## A crystal with a target volume per atom from a set of crystals that contain gallium

The aim is to find which of 15 crystals that contain gallium has a volume per atom of 29.593 Å³, within 0.800 Å³. The volume per atom is calculated with PBEsol in VASP, one candidate at a time.

For all candidates, the mean atomic mass is known beforehand:

```
candidate,structure,mean atomic mass (u)
Sc2GaInN4,I4/mmm,41.31
AlGa5In2N8,Cm,44.83
AlGa2In2Sb5,C222_1,100.49
LiGa,Fd-3m,38.33
Sc2GaB3N6,Cm,23.01
GaInHgTe4,Aem2,127.93
Sc4AlGa3N8,P3m1,33.00
Al2Ga4Sb3P3,P3m1,65.92
GaSe,I4/mmm,74.35
AlGa3H12,R-3m,15.52
Al2GaInN4,Amm2,36.82
Mn2GaCo4Si,R-3m,55.43
Ga2CuAgO4,P-6m2,46.86
Ga3In3Sb5P,P31m,99.45
Ga2In3AsP4,Imm2,68.27
```

Among crystals that contain gallium, a higher mean atomic mass has mostly gone with a larger volume per atom in earlier results. The search uses this as a guide. The search begins with Sc2GaB3N6, at 10.061 Å³. Too low, so we move to a higher mean atomic mass: Ga3In3Sb5P, with 99.45 u, gives 29.866 Å³. This lies within tolerance, so this crystal is the one sought.